## Finding the share of Hf replaced by Nb that gives HfS2 (single layer) the wanted lattice parameter a

At which share of Hf replaced by Nb does the lattice parameter a of HfS2 (single layer) reach 3.546 Å, within 0.010 Å? We answer this with calculations using PBE in GPAW 26.7.0. Only the settings 0, 25, 50, 75 and 100 % can be used for the runs, so we have to pick from this list.

We start at 75 % and get 3.389 Å. Since the value is too low and we do not yet know which way to go, we add a run at 50 %, which gives 3.441 Å. The value moved towards the target but did not reach it, so we continue to 25 % and get 3.492 Å. We moved in the right direction, but not far enough yet. The next run is at 0 %, and it gives 3.542 Å. That is close enough to the target of 3.546 Å, so the search stops here after four runs.